# Strain along [0001] under uniaxial stress needed for the target volume per atom of ZnS (P6_3mc)

The task is to find the strain along [0001] under uniaxial stress giving ZnS (P6_3mc) a volume per atom of 20.20 Å³, to within 0.02 Å³. Runs are done with PBE in SIESTA 5.4.2. Runs are possible only at -1.5, -0.75, 0, +0.75 and +1.5 %.

At 0 %, the first run gives 20.04 Å³. The value so far is too low. Since stretching a crystal usually gives it more volume, the next run used +0.75 %, which gave 20.12 Å³. The last two runs, joined by a straight line, point to about +1.50 %. The nearest setting available is +1.5 %, which gives 20.21 Å³. This is close enough to the target, and the search ends after three runs.